Which of 8 crystals of space group Pmc2_1 that contain germanium has a density of 7.17 g/cm³, within 0.20 g/cm³? To find out, I calculated the density of the candidates one at a time with PBEsol in CP2K 2026.2. For all candidates the mean atomic mass was already available, as follows:

| candidate | mean atomic mass (u) |
|---|---|
| Pd2SiGe | 78 |
| Pd4SiGe | 88 |
| HgGeH2O4 | 42 |
| Pt4SiGe | 147 |
| NiPtGe2 | 100 |
| Ni4SiGe | 56 |
| Pt2SiGe | 123 |
| Ni2SiGe | 55 |

To choose the next candidate, I relied on earlier results for crystals of space group Pmc2_1 that contain germanium: those with a higher mean atomic mass mostly show a higher density.

1. The first candidate was Pd2SiGe, for which the density came out as 8.39 g/cm³.
2. To bring the value down, the next crystal needed a lower mean atomic mass. I took Ni4SiGe, with 56 u, and the result was 8.28 g/cm³.
3. This value is too high. A lower mean atomic mass was called for, so I chose HgGeH2O4, at 42 u, which gave 7.09 g/cm³.

This is the crystal sought. The search took three runs in total.